# A target Young's modulus among crystals of space group P-3m1

We have 13 crystals of space group P-3m1 and want the one whose Young's modulus is 54.95 GPa, within 10.00 GPa. Each candidate gets its own PET-OMat-S calculation in UPET, one after another. To start with, this is the volume per atom of each candidate from earlier calculations:

\begin{tabular}{lr}
\hline
candidate & volume per atom (Å³) \\
\hline
HfTi2N3 & 10.4 \\
HfNbAlC & 15.8 \\
Hf5TaSi2C4 & 14.3 \\
Ti3Fe6Sn2C & 12.7 \\
Sn3TeSe2 & 29.4 \\
MgZn2Se2S & 19.0 \\
MnFe2Ni9 & 11.1 \\
ZrNbC2 & 12.2 \\
VCrBi2 & 23.1 \\
Ta4V6SiPb & 15.7 \\
Ni2Pd & 12.5 \\
HfRuN2 & 11.2 \\
Ti5TaSi2C4 & 12.3 \\
\hline
\end{tabular}

For crystals of space group P-3m1, earlier results show that the volume per atom and the Young's modulus mostly move in opposite directions, with a larger volume per atom going along with a lower Young's modulus, and that guides the search.

We start with Ta4V6SiPb, and its Young's modulus comes out as 181.53 GPa. The result is too high, so a crystal with a larger volume per atom comes next: VCrBi2, with a volume per atom of 23.1 Å³. It gives 81.35 GPa. We're above the target, so we pick Sn3TeSe2, whose volume per atom of 29.4 Å³ is larger. That gives 58.88 GPa. That settles it: this crystal is the one we were looking for.